Using MACE with MACE-MPA-0, the search determines the pressure at which the change in volume per atom of KYMgN2 (P-4m2) equals −2.884 %, within a tolerance of 0.400 %. No runs can be made between the listed settings, which are 1, 2, 3 and 4 GPa.

At 4 GPa, the starting point, the result is −6.980 %.

With the starting setting at the edge of what is available and its result below the target, the search can only proceed in one direction. It moves to 2 GPa, where the calculation returns −3.924 %.

A straight line through the last two runs reaches the target at about 1.3 GPa. The nearest available setting is 1 GPa, which gives −2.144 %.

No available setting meets the tolerance. The target of −2.884 % lies between the results of the neighbouring settings 1 GPa and 2 GPa, but both miss it by too much. Of the two, 1 GPa comes closest with −2.144 %, and linear interpolation places the target at roughly 1.4 GPa.